The question addressed here is which of 11 crystals that contain tin reaches a band gap of 2.1 eV, with a tolerance of 0.1 eV. It is answered by calculating the band gap with PBE in GPAW, candidate by candidate.

Previous calculations give the following values of the formation energy for the candidates.

```
candidate          formation energy (eV/atom)
SnPbSbN (P3m1)                         0.2085
Ge9Sn (Imm2)                           0.0173
Sn4TeSe2S (Pmmm)                      −0.3680
Na2SnPbI6 (P4/m)                      −0.8732
Ge4SnPb3 (Amm2)                        0.1837
Cd2SnF6 (Cmmm)                        −2.1672
Ca2SnPbO6 (Pmm2)                      −1.8467
Si4Ge3SnC2 (Imm2)                      0.3036
Zn4GeSn3O12 (Cm)                      −1.3727
Si9Sn (Cm)                             0.0513
Cd2SiSnN4 (Pc)                        −0.0807
```

Among crystals that contain tin, earlier results indicate that a higher formation energy mostly goes with a smaller band gap. The choice of candidates follows this trend.

1. The first candidate is Si4Ge3SnC2, whose band gap comes out as 0.0 eV.
2. With the value too low, Cd2SnF6 is chosen next for its lower formation energy of −2.1672 eV/atom. The calculation returns 2.1 eV.

The result is within the tolerance, and the search ends with this crystal.